# Adjustment of strain along [0001] under uniaxial stress to reach a target volume per atom in Si4PbC5 (R3m)

To establish the strain along [0001] under uniaxial stress that gives Si4PbC5 (R3m) a volume per atom of 11.884 Å³, within 0.009 Å³, a series of PET-OMat-S calculations is run in UPET 0.3.1. Calculations are available only at -1, -0.5, 0, +0.5 and +1 %.

The search begins at 0 %, where the result is 11.925 Å³. So far the result is too high. It is known that stretching a crystal usually gives it more volume. The search therefore moves to -1 %, and the result there is 11.837 Å³. A straight line through the last two runs reaches the target at about -0.47 %. The nearest available setting lies at -0.5 %, where the result is 11.880 Å³. With this result inside the tolerance, the search is complete after three runs.